Goal: find, among 13 crystals that contain gallium, a crystal whose volume per atom is 28.3 Å³ give or take 0.7 Å³. Method: r2SCAN, code: VASP, one crystal per run.

Below is the mean atomic mass of each candidate, known before the search starts.

| candidate | mean atomic mass (u) |
|---|---|
| GaAgO2 (P3m1) | 52.4 |
| AlGaBiN (Pmm2) | 79.9 |
| MnCr3GaIn (P4mm) | 65.9 |
| AlGaInN3 (P2_1) | 42.3 |
| GaNi3 (Fm-3m) | 61.5 |
| AlGa4As5 (R3m) | 68.0 |
| Ti6GaBSb (P-6) | 54.4 |
| GaIn5As6 (Pmm2) | 91.1 |
| GaInBi2 (R-3m) | 150.6 |
| AlGa3InSb4As (Cm) | 91.3 |
| Y3ScGa2N6 (C2/m) | 44.6 |
| GaInSb2 (Pmn2_1) | 107.0 |
| GaBN2 (P3m1) | 27.1 |

To pick candidates we lean on earlier results for crystals that contain gallium: those with a higher mean atomic mass mostly have a larger volume per atom.

1. We start with GaBN2, which gives 8.6 Å³.
2. To bring the value up we choose a higher mean atomic mass: GaInSb2 has 107.0 u and gives 32.0 Å³.
3. From the two latest results, a straight line gives a mean atomic mass of roughly 94.4 u. Among those left, AlGa3InSb4As is nearest with 91.3 u, and its result is 28.7 Å³.

That is close enough to 28.3 Å³, and this crystal is the one we were after.